Among 10 crystals of four elements, one was sought with a mean nearest-neighbour distance of 2.567 Å, within 0.040 Å. The PBE calculations, run in CP2K, took one candidate at a time.

Before the search, the mean atomic mass was on hand for all candidates:

| candidate | structure | mean atomic mass (u) |
|---|---|---|
| RbK2BiCl6 | Fm-3m | 58.5 |
| BaCa2AsP | P4mm | 64.7 |
| Sr2ZrPbO6 | P4/mmm | 57.0 |
| Cs2AgAuO2 | Amm2 | 100.4 |
| LiNiClO6 | P312 | 21.9 |
| ScTaSi2O8 | I-4m2 | 34.2 |
| In4Sb2AsP | P-42m | 101.1 |
| Al4NiCu2Ru | Pmmm | 49.3 |
| Sr2ZrTiO6 | I4/m | 41.0 |
| Ta2Si2Ge3C | Cmm2 | 81.0 |

For crystals of four elements, earlier results suggested that a higher mean atomic mass usually meant a larger mean nearest-neighbour distance, so the search followed that lead. The calculation for BaCa2AsP, the first candidate, gave 2.873 Å. Since the value was above the target, Al4NiCu2Ru was tried next, with a lower mean atomic mass of 49.3 u. The result was 2.555 Å. The match was close enough to 2.567 Å, and the search among the crystals ended with this one.